Sought: a crystal, out of 9 crystals that contain barium, whose mean nearest-neighbour distance is within 0.06 Å of 2.16 Å. Method: PET-OMAD-S. Program: UPET. One candidate per run. The following table gives the mean atomic mass, known beforehand, for every candidate.

| candidate | structure | mean atomic mass (u) |
|---|---|---|
| CsBaI2Cl | Pmmm | 111.90 |
| Ba3LaAs2 | Immm | 116.79 |
| Ba4Bi3 | I-43d | 168.04 |
| Ba2TiPbO6 | Pmm2 | 62.57 |
| Ba3SrBi2 | Immm | 152.93 |
| Ba4Te3Se | Pm-3m | 126.39 |
| Ba3ZrRu2O9 | P6_3/mmc | 56.62 |
| Ba3SrMo4O16 | P1 | 47.47 |
| Ba3BiN | P6_3/mmc | 127.00 |

The selection uses a trend seen in earlier results for crystals that contain barium: a higher mean atomic mass mostly comes with a larger mean nearest-neighbour distance. The search begins with CsBaI2Cl, for which the calculated mean nearest-neighbour distance is 3.38 Å. Too high. Moving to a lower mean atomic mass, Ba3SrMo4O16 (47.47 u) is calculated next and gives 1.92 Å. The straight line through the two latest results reaches the target near a mean atomic mass of 58.06 u. The nearest candidate left is Ba3ZrRu2O9, at 56.62 u, which gives 2.17 Å. This is within the tolerance of the target, so this crystal is the one sought.